# Pressure required for a target minimum direct gap in WMo3S8 (Pmm2)

A target minimum direct gap of 1.82 eV, with a tolerance of 0.01 eV, is set for WMo3S8 (Pmm2). The required pressure is located by calculations with HSE06@PBE in GPAW. Structural relaxation had been carried out separately, with PBE+D3(BJ), prior to these calculations. Calculations can be carried out at 0, 1.5, 3 and 4.5 GPa and at no other settings.

The initial calculation is performed at 0 GPa and yields 1.93 eV.

The first run was made at one end of the available settings, and its value was too high. Only settings on one side remain, so 3 GPa was run next. It gave 1.82 eV.

This is within the tolerance, and the search ends after two runs.